We searched 15 crystals of space group I-4m2 for a density of 4.66 g/cm³ within 0.20 g/cm³, running PET-MAD-S 1.6+D3(BJ) in UPET on one candidate at a time. Each candidate's mean atomic mass, known beforehand, is listed here.

| candidate | mean atomic mass (u) |
|---|---|
| Cd5Se4S | 91.0 |
| Lu2ScInN4 | 70.7 |
| AlGa2P3 | 43.2 |
| B3AsN2 | 22.6 |
| In5SbP4 | 82.0 |
| Al2BAsP2 | 33.6 |
| Al2Ga3Sb5 | 87.2 |
| Al3SbAs2 | 58.8 |
| Au2BrCl | 127.3 |
| ZnCd2Te3 | 112.2 |
| Ga3SbP2 | 65.5 |
| HfSiO4 | 45.1 |
| Cd3Hg2SeS4 | 94.6 |
| Si4PbC5 | 38.0 |
| LuYV2O8 | 41.1 |

Earlier results for crystals of space group I-4m2 showed that those with a higher mean atomic mass mostly had a higher density, and this guided the choice.

We started with AlGa2P3, which gave 3.58 g/cm³.

Since the result was too low, we chose Al3SbAs2, with a higher mean atomic mass of 58.8 u. It gave 3.96 g/cm³.

A linear estimate from the last two results gave a mean atomic mass of about 87.5 u. The closest remaining candidate was Al2Ga3Sb5 (87.2 u), which gave 5.05 g/cm³.

The linear estimate pointed to a mean atomic mass of about 77.0 u. Among the remaining candidates, In5SbP4 was nearest with 82.0 u, and it gave 5.05 g/cm³.

Too high: the next choice was Lu2ScInN4, whose mean atomic mass was lower at 70.7 u. The result was 9.45 g/cm³.

Contrary to the rule of thumb, Lu2ScInN4 took the result further from the target. The mean atomic mass alone did not decide the outcome, and we continued. To bring the value down, we picked Ga3SbP2, with a lower mean atomic mass of 65.5 u, and obtained 4.83 g/cm³.

That matched the target of 4.66 g/cm³, so the search stopped after six runs.